Which of 11 crystals that contain barium has a formation energy of -3.187 eV/atom, within 0.100 eV/atom? Candidates were calculated one at a time with PBE in CP2K 2026.2. The mean atomic mass of each candidate was already known and is listed below.

| candidate | structure | mean atomic mass (u) |
|---|---|---|
| Ba4Nb2AlFeO12 | Amm2 | 50.50 |
| BaHf2SnO6 | I-42m | 70.90 |
| Ba3ZrHf2O9 | Cmmm | 66.95 |
| BaLiGaF6 | P312 | 36.44 |
| BaRu2As2 | I4/mmm | 97.86 |
| BaSn2PbO6 | P4_2/mcm | 67.79 |
| BaNaTiBiO6 | F-43m | 51.32 |
| Ba2ZrSnO6 | Fm-3m | 58.06 |
| Ba3ZrPb2O9 | P4/mmm | 70.77 |
| BaPd2As2 | P4/mmm | 100.00 |
| Ba2CuS3 | P-6 | 72.40 |

For crystals that contain barium, a higher mean atomic mass had mostly gone with a higher formation energy in earlier results, and this was used to decide which candidate to try. The first candidate was BaRu2As2, with a formation energy of -0.635 eV/atom. This was too high, so a crystal with a lower mean atomic mass came next: Ba4Nb2AlFeO12, whose mean atomic mass was 50.50 u. It gave -2.687 eV/atom. By a straight line through the last two points, the target lay at a mean atomic mass of about 38.96 u. Among the remaining candidates BaLiGaF6 was nearest (36.44 u) and gave -3.145 eV/atom. This crystal met the target within the tolerance, so the search ended here.